### Which share of Sc replaced by Al gives Sc2O3 (R-3c) the right bulk modulus

So, for Sc2O3 (R-3c): which share of Sc replaced by Al brings its bulk modulus to 202.72 GPa, to within 3.00 GPa? We'll work it out with MACE-MPA-0, using MACE 0.3.16. We can only run it at 0, 25, 50, 75 and 100 %, so those are the settings to pick from.

The first run, at 50 %, gives 179.68 GPa. We're under the target. To see which way things go, we try 0 %, and that gives 163.27 GPa.

That moved us away from the target. Next is 100 %, on the other side, giving 231.92 GPa. The target lies between the results at 50 % and 100 %, so we try 75 %, which sits between them. It gives 204.28 GPa. This is close enough to 202.72 GPa, within the tolerance, so the search is done after four runs.